The target is a formation energy of −0.7036 eV/atom for CaHgP (P-62m), with a tolerance of 0.0040 eV/atom. The share of P replaced by As is varied, and each setting is calculated with PET-MAD-S 1.6 in UPET. Only the values 0, 33.3, 66.7 and 100 % can be sampled in the calculations.

The first run, at 66.7 %, gives −0.6812 eV/atom.

The value is too high. A second run, at 100 %, is needed to see which way to go. It gives −0.7022 eV/atom.

This result lies close enough to the target of −0.7036 eV/atom. The search stops after two runs.